The volume per atom of NbMoN2 (P-6m2) is to be brought to 10.463 Å³ (tolerance 0.030 Å³) by varying the biaxial strain in the (0001) plane. Each run uses r2SCAN in VASP. Only the following settings are open for runs: -2, -1, 0, +1 and +2 %.

Starting at -2 %, the result is 10.204 Å³.

With the value too low, -1 % is taken next, since stretching a crystal usually gives it more volume. Obtained: 10.340 Å³.

A linear estimate gives about -0.1 %. Run at 0 %, nearest possible: 10.480 Å³.

That meets the target: at 0 %, 10.480 Å³, after three runs.